Which of 10 crystals of space group R3m that contain tin has a shear modulus of 44 GPa, within 1 GPa? To find out, the shear modulus is calculated with PET-OMat-S in UPET 0.3.1, one candidate at a time.

Earlier calculations supply one number per candidate, the mean nearest-neighbour distance:

```
candidate    mean nearest-neighbour distance (Å)
Si4Ge5Sn                                   2.442
GeSn4Te4S                                  2.972
CdSnSb2                                    2.844
Si5GeSn2                                   2.443
Si4Ge3SnC8                                 1.925
Si3Ge3SnC                                  2.190
CoSnSb2                                    2.563
CdFe3Sn                                    2.568
GeSnTeSe                                   2.862
Ni2Cu3AgSn2                                2.607
```

A pattern from earlier results for crystals of space group R3m that contain tin helps here: those whose mean nearest-neighbour distance is larger mostly have a shear modulus that is lower.

1. First up is GeSn4Te4S, which gives 12 GPa.
2. The result lies below the target. We move to a crystal with a smaller mean nearest-neighbour distance, Ni2Cu3AgSn2 (2.607 Å), and get 18 GPa.
3. The value falls short, which calls for a smaller mean nearest-neighbour distance. Next comes Si4Ge5Sn, with 2.442 Å, and it yields 44 GPa.

The value lies within the tolerance, which makes this crystal the answer to the search.